Finding a chosen maximum atomic spin moment among crystals of space group P4/mmm that contain germanium

Using VASP with PBEsol, the maximum atomic spin moment is calculated for one of 9 crystals of space group P4/mmm that contain germanium after another, until one comes within 0.08 μB of 0.59 μB.

From earlier calculations, the candidates have the following values of density of states near the Fermi level.

| candidate | DOS within 0.2 eV of the Fermi level (states/eV per atom) |
|---|---|
| MnFe6Ge | 1.06 |
| Co5Si3Ge2 | 0.64 |
| Fe6PtGe | 0.82 |
| Ca2VGeO6 | 0.19 |
| Nd2HgGeO6 | 1.24 |
| ZrVGe2 | 0.82 |
| La2CoGeO6 | 0.27 |
| Mn6ZnGeC2 | 0.78 |
| Mn6GeSnC2 | 0.72 |

Among crystals of space group P4/mmm that contain germanium, a higher density of states near the Fermi level has mostly gone with a larger maximum atomic spin moment in earlier results. That is a useful guide for picking the next candidate.

1. The first crystal calculated is Mn6GeSnC2. Its maximum atomic spin moment is 1.07 μB.
2. Too high. Moving to a lower density of states near the Fermi level, the next choice is Co5Si3Ge2 (0.64 states/eV per atom), which yields 0.54 μB.

This crystal is within the tolerance, and the search is complete.